Finding the biaxial strain in the (010) plane that gives WMo2Si6 (C222) a set strain normal to the plane

At which biaxial strain in the (010) plane does WMo2Si6 (C222) reach a strain normal to the plane of 0.788 %, within 0.070 %? PBE calculations in GPAW answer this. Only the settings -1.5, -0.75, +0.75 and +1.5 % are available for runs.

The first run, at +1.5 %, gives -0.675 %.

The current value is too low. As a crystal that is stretched in a plane usually gets thinner across it, +0.75 % is the setting to try next. It gives -0.351 %.

A linear estimate puts the target at about -1.89 %, so -1.5 % is next and gives 0.808 %.

This lies within the tolerance. Done after three runs.